Goal: find the share of N replaced by Se at which the lattice parameter c of ZrHfN2 (P-6m2) equals 5.4013 Å to within 0.0300 Å. Method: PBEsol calculations in VASP. For this question, the set of allowed settings is fixed: 0, 5.56, 12.5 and 25 %.

The first run, at 25 %, gives 5.9358 Å. The result of the first run, made at the edge of the range of settings, was above the target. This leaves settings on one side only. Of these, 5.56 % is run next, with the result 5.4939 Å. A linear estimate from the last two runs puts the target near 1.5 %. We use the closest available setting, 0 %. It gives 5.4125 Å. The value is close enough to the target of 5.4013 Å, so no further run is needed.

The table below lists all runs described above, in the order in which they were made.

\begin{tabular}{lr}
\hline
share replaced (\%) & c (Å) \\
\hline
25 & 5.9358 \\
5.56 & 5.4939 \\
0 & 5.4125 \\
\hline
\end{tabular}